**Young's modulus as a selection criterion for crystals of space group P3m1**

From a set of 8 crystals of space group P3m1, a crystal with a Young's modulus of 320 GPa, allowing a deviation of 10 GPa, is to be found. Each candidate is calculated individually in VASP 6.6.1 at the PBEsol level. Below, each candidate is listed with its volume per atom from earlier calculations.

```
candidate	volume per atom (Å³)
AlIn5As3P3	25.9
ZrWN	13.7
Ga6As5P	22.2
Ta2NbCN2	10.8
In2SbP	29.8
Mg3HgSe2S2	25.0
MgZn2Cd3S6	22.5
Al2InSb3	31.0
```

Earlier results for crystals of space group P3m1 show that those with a larger volume per atom mostly have a lower Young's modulus. This is used to guide the choice of candidates.

As the first candidate, Ta2NbCN2 is calculated, and its Young's modulus comes out as 536 GPa. A larger volume per atom is sought in the next candidate because the last result lies above the target. This leads to Ga6As5P, with 22.2 Å³, which gives 112 GPa. This result is below the target, so a crystal with a smaller volume per atom is taken next: ZrWN, whose volume per atom is 13.7 Å³. It gives 320 GPa. For ZrWN, the calculated value of 320 GPa is sufficiently close to the target, so no further candidates are needed.